The aim here is to find at which pressure the lattice parameter c of Sc2CdSnO6 (P-6m2) comes to 12.246 Å, within 0.020 Å. I answer this with r2SCAN calculations in VASP. Calculations can be carried out only at the following settings: 0, 3, 6 and 9 GPa.

I started the search at 6 GPa, which gave 11.899 Å.

Given that pressure usually shortens the lattice parameters, and that the value so far was too low, the appropriate next setting was 0 GPa. At this setting I found 12.245 Å. With this value inside the tolerance, I stopped the search after two runs in total.